We are looking for a crystal with a minimum direct gap of 2.0 eV, within 0.3 eV, among 10 crystals of two elements. The minimum direct gap of each candidate is calculated with r2SCAN in the unnamed plane-wave code, one by one.

The formation energy of every candidate is known from previous calculations. Here they are:

| candidate | structure | formation energy (eV/atom) |
|---|---|---|
| AgP2 | P2_1/c | -0.05 |
| CaF2 | P6_3/mmc | -4.05 |
| Cu2O | Fd-3m | -0.27 |
| YN | rock salt | -1.98 |
| SiO2 | I-42d | -3.02 |
| CaF2 | Pnma | -4.21 |
| MgS | rock salt | -1.70 |
| MgF2 | rutile | -3.83 |
| ZnSe | wurtzite | -0.84 |
| CaF2 | Pnnm | -4.16 |

For crystals of two elements, earlier results show that formation energy and minimum direct gap tend to move in opposite directions: a higher formation energy mostly means a smaller minimum direct gap. We use this to pick the next candidate. We start with AgP2, which comes out at 0.9 eV. Since the value falls short, we look for a lower formation energy and choose ZnSe, with -0.84 eV/atom. Its result is 1.9 eV. That settles it: this crystal is the one we were after.